Biaxial strain in the (0001) plane as a means of setting the density of MoSnSe4 (P-6m2)

For MoSnSe4 (P-6m2), the question is which biaxial strain in the (0001) plane brings the density to 6.364 g/cm³, within 0.005 g/cm³. This is answered by calculations with rev-vdW-DF2 in VASP 6.6.1. Runs are limited to 0, +0.75, +1.5 and +2.25 %, and no intermediate settings are available.

Starting at 0 %, we obtain 6.394 g/cm³.

Physically, stretching a crystal usually lowers its density. As the value so far is too high, the next run was made with +0.75 %, which yields 6.366 g/cm³.

This lies within the tolerance, and the search is complete after two runs in total.